This section looks among 13 crystals that contain manganese for one whose maximum atomic spin moment lies within 0.100 μB of 3.344 μB. Each candidate was calculated in turn with PBEsol in VASP. The density of states near the Fermi level of each candidate is known from earlier calculations and is listed in the following table.

```
candidate           DOS within 0.2 eV of the Fermi level (states/eV per atom)
MgMnSb2 (P4/nmm)                                                        0.541
Mn2NiCuSb2 (R3m)                                                        0.393
MnFeB (Ima2)                                                            1.110
MnCo2NiB2 (Cm)                                                          1.002
Cs2MnAgF6 (Fm-3m)                                                       0.238
MnCu2SnS4 (I-4)                                                         0.113
Mn2TeSe (R3m)                                                           0.583
MnAl2 (P4/mmm)                                                          0.548
Mn2Ni3Pt3 (Pmmm)                                                        0.985
Mn2CuAgSb2 (P-4m2)                                                      0.545
MnAl2ReSi2 (P-4m2)                                                      0.408
SrMn3O4 (P4/mmm)                                                        0.430
CaMnAsBr (Pmm2)                                                         0.231
```

Among crystals that contain manganese, a higher density of states near the Fermi level has mostly gone with a smaller maximum atomic spin moment in earlier results. This guided the choice of candidates.

A first calculation for MnCo2NiB2 gave 1.846 μB. To bring the value up, I chose Mn2TeSe, whose density of states near the Fermi level is lower at 0.583 states/eV per atom. Its result was 4.281 μB. With the result too high, a higher density of states near the Fermi level was called for, and Mn2Ni3Pt3 (0.985 states/eV per atom) came next, giving 3.347 μB. That places the crystal within the tolerance, and the search among the candidates ended there.